This section searches for the biaxial strain in the (001) plane that brings the density of FeNiPd2 (P4/mmm) to 10.190 g/cm³, within 0.005 g/cm³. All runs use EAM in LAMMPS. Only the settings -1, 0, +1 and +2 % are open to us for calculations.

The search starts at 0 %, where the result is 10.247 g/cm³. So far the result is too high. We know that stretching a crystal usually lowers its density. This points to +1 %, which yields 10.210 g/cm³.

We fit a straight line to the last two runs and find the target at roughly +1.5 %. Running at +2 %, the nearest available setting, gives 10.190 g/cm³. This meets the target of 10.190 g/cm³ within the tolerance, and the search finishes after three runs.